This section looks at the density of MoTeSe (P6_3mc). We look for the biaxial strain in the (0001) plane where it equals 7.87 g/cm³, within 0.02 g/cm³. All runs use PBE+D3(BJ) in VASP. Only the following settings are possible for the runs: -1.6, -0.8, 0, +0.8 and +1.6 %.

The first run is at 0 %. It gives 7.68 g/cm³.

The result was too low, so the setting had to change. From physics, stretching a crystal usually lowers its density. This points to -1.6 %, which gave 7.88 g/cm³.

So the target of 7.87 g/cm³ is met within the tolerance. It took two runs.

To reach exactly 7.87 g/cm³, interpolation between the runs suggests a setting of about -1.520 %.